# Exercise: the bulk modulus of AlGa3P4 (P-43m) as a function of the share of Ga replaced by B

The task in this exercise is to find the share of Ga replaced by B that brings the bulk modulus of AlGa3P4 (P-43m) to 79 GPa, to within 2 GPa, using PBE as implemented in CP2K 2026.2. Calculations are available only at the following settings: 0, 33.3, 66.7 and 100 %.

A first calculation at 33.3 % returns 92 GPa. So far the value is above the target. A second point at 100 % gives 129 GPa.

From a linear estimate based on the last two results, the target lies near 10 %. At 0 %, the closest setting, the result is 79 GPa. Here the result meets the target within the tolerance, and the search is complete after three runs.